### Searching crystals of space group P-6m2 for a wanted effective hole mass

This section looks for a crystal among 9 crystals of space group P-6m2 whose effective hole mass is 1.918 mₑ, give or take 0.020 mₑ. Candidates are calculated one by one with PBE in FLEUR MaX-R8.1.

The minimum direct gap of every candidate is already known from earlier calculations. The table below collects these values.

```
candidate  minimum direct gap (eV)
Y2Te2S                       1.526
YAlN2                        0.307
Y2MgTe4                      1.121
Y2MgS4                       1.957
HfGaN2F                      1.528
Y2Te2O                       0.900
HfInN2F                      0.590
Y2Te2Se                      1.414
ScAlN2                       1.699
```

Looking at earlier results for crystals of space group P-6m2, a larger minimum direct gap usually comes with a larger effective hole mass. The search makes use of this.

We begin with Y2MgTe4, whose effective hole mass comes out as 0.729 mₑ. With the result below the target, we try Y2MgS4, whose minimum direct gap of 1.957 eV is larger. Its result is 1.929 mₑ. So this crystal is the one sought, found in two runs.